To find a crystal with a change in volume per atom of -0.90 %, within 0.10 %, among 15 point defects in crystals that contain arsenic, the candidates are calculated successively with PBE in VASP. The candidates, together with their distances to the site's neighbours from earlier calculations, are listed below.

\begin{tabular}{lrrr}
\hline
candidate & crystal structure & defect & mean distance to neighbours (Å) \\
\hline
GaInAsP & P3m1 & 12.5\% Hg & 2.57 \\
In3SbAs2 & I-4m2 & Te-doped, cell of 30 atoms & 2.94 \\
Al4InAs2P3 & R3m & C-doped, cell of 30 atoms & 2.03 \\
Cu3AsS4 & Pmn2\_1 & P-doped, cell of 32 atoms & 2.12 \\
ZrZn4As2P2 & P4/mmm & 25\% Ge & 2.62 \\
MgSnAs2 & I-42d & 25\% Ga & 2.53 \\
Li4Zn4As3P & P-43m & Te-doped, cell of 24 atoms & 2.82 \\
GaIn2SbAs2 & P3m1 & Zn-doped, cell of 24 atoms & 2.61 \\
MgVAs2 & P6\_3/mmc & Ga-doped, cell of 32 atoms & 2.74 \\
Al2Ga2Sb2AsP & Pm & 25\% Si & 2.57 \\
AlIn2As2P & P3m1 & Cd-doped, cell of 24 atoms & 2.60 \\
AlGa3As3P & Cm & 16.7\% Ge & 2.54 \\
BAs & wurtzite & P-doped, cell of 36 atoms & 2.00 \\
AlInAs2 & R3m & Ge-doped, −1.2\% biaxial strain in the (0001) plane, cell of 28 atoms & 2.54 \\
Ga4InAs5 & R3m & Zn-doped, cell of 30 atoms & 2.49 \\
\hline
\end{tabular}

The choice is guided by a trend in earlier results for point defects in crystals that contain arsenic: those with a larger distance to the site's neighbours mostly show a larger change in volume per atom. The first candidate is GaInAsP with 12.5% Hg, for which the change in volume per atom comes out as -0.57 %. The result lies above the target. A candidate with a smaller distance to the site's neighbours is therefore selected, namely MgSnAs2 with 25% Ga, at 2.53 Å, and its calculation yields -0.10 %. The outcome for MgSnAs2 with 25% Ga runs against the guiding tendency and takes the value further from the target. The distance to the site's neighbours is therefore an imperfect guide, and the search goes on. Since the value exceeds the target, the next candidate should have a smaller distance to the site's neighbours. The choice falls on P-doped Cu3AsS4 (2.12 Å), which gives -1.36 %. Since the value falls short of the target, the next candidate should have a larger distance to the site's neighbours. The choice falls on Zn-doped Ga4InAs5 (2.49 Å), which gives -0.96 %. Accordingly, this is the crystal that was looked for, and no further candidates need be examined.